### Adjusting biaxial strain in the (010) plane to reach a chosen density in MnFeCo2 (P2/m)

For MnFeCo2 (P2/m), the density depends on the biaxial strain in the (010) plane. Runs with MEAM in LAMMPS 22 Jul 2025 find the biaxial strain in the (010) plane that gives 8.21 g/cm³, within 0.02 g/cm³. Runs are possible only at -1.2, 0, +1.2 and +2.4 %.

The search starts at 0 %. The result is 8.34 g/cm³. The value is too high. We know that stretching a crystal usually lowers its density. So we move to +2.4 %. The result is 8.10 g/cm³. Drawing a straight line through the last two results points to about +1.3 %. The next run is at +1.2 %, the nearest possible. It gives 8.22 g/cm³. The result is close enough to the target. No further run is needed.